For AlF3 (ReO3 type), the question is which biaxial strain in the (111) plane gives a volume per atom of 11.80 Å³ within 0.01 Å³. It is answered with PBEsol calculations, run in Quantum ESPRESSO 7.5. Runs are possible at -0.75, 0, +0.75 and +1.5 %, and not at any setting in between.

At +1.5 %, the first run yields 11.99 Å³. It is known that stretching a crystal usually gives it more volume. As the value obtained so far is too high, the search moves to +0.75 %, and the result there is 11.89 Å³. A straight line through the last two runs reaches the target at about +0.07 %. The nearest available setting is 0 %, which gives 11.80 Å³. The result lies within the tolerance, and the search stops here.

The table below lists every run described above, in the order in which it was made.

| strain (%) | volume per atom (Å³) |
|---|---|
| 1.5 | 11.99 |
| 0.75 | 11.89 |
| 0 | 11.80 |